The question is at which pressure the minimum direct gap of H5C9SClO (P-1) reaches 1.334 eV, within 0.010 eV. Calculations with r2SCAN+D4 in the unnamed code provide the answer. Calculations are available only at 0, 2, 4 and 8 GPa, so the search is confined to these settings.

The first calculation, at 8 GPa, gives 1.172 eV. With the first run placed at one end of the range of settings and its result too low, the remaining candidates all lay on one side, and the following run, at 4 GPa, gave 1.277 eV. The straight line connecting the two latest results crosses the target at about 1.8 GPa, and the nearest available choice, 2 GPa, gives 1.340 eV. This lies within the tolerance, and the search ended there.